### Screening crystals of space group R3m for a target minimum optical phonon frequency

Among 10 crystals of space group R3m, we look for one whose minimum optical phonon frequency lies within 5.00 cm⁻¹ of 67.10 cm⁻¹. The calculations use VASP 6.6.1 at the LDA level, one candidate at a time. Each candidate's mean nearest-neighbour distance has already been calculated. The values are summarised in the table below.

| candidate | mean nearest-neighbour distance (Å) |
|---|---|
| AgAuSeS | 2.397 |
| MoAsBr | 2.540 |
| InAgAsI | 2.584 |
| Mg2AsBr | 2.536 |
| ZnSiN2 | 1.769 |
| Al5AsP4 | 2.363 |
| Si9Ge | 2.345 |
| ZnGeN2 | 1.859 |
| ZnSnN2 | 2.021 |
| AlInAsP | 2.455 |

In earlier results for crystals of space group R3m, crystals whose mean nearest-neighbour distance is larger mostly have a minimum optical phonon frequency that is lower. This trend steers the search. The search starts with AgAuSeS. Its minimum optical phonon frequency comes out at 23.49 cm⁻¹. The last result is short of the target, so the search moves to ZnSnN2, which has a smaller mean nearest-neighbour distance (2.021 Å). It returns 93.05 cm⁻¹. Too high. The next choice is Si9Ge, whose mean nearest-neighbour distance of 2.345 Å is larger, and it yields 69.59 cm⁻¹. This is the crystal the search was looking for, so it ends here.